Our task is to find the pressure at which RbHgBr3 (cubic perovskite) has a volume per atom of 31.931 Å³, within 0.200 Å³. We shall do this by running r2SCAN calculations in VASP 6.6.1. Only the following settings are available for the runs: 0, 1, 2, 3 and 4 GPa.

The first run, at 0 GPa, gives 34.692 Å³. At the moment the value is too high. It helps to recall that pressure lowers the volume per atom. Following this, we choose 2 GPa, and the result is 32.645 Å³. The last two runs define a straight line, which crosses the target near 2.7 GPa. The closest setting on offer is 3 GPa. It gives 31.845 Å³. This lies within the tolerance, so the search is finished after three runs.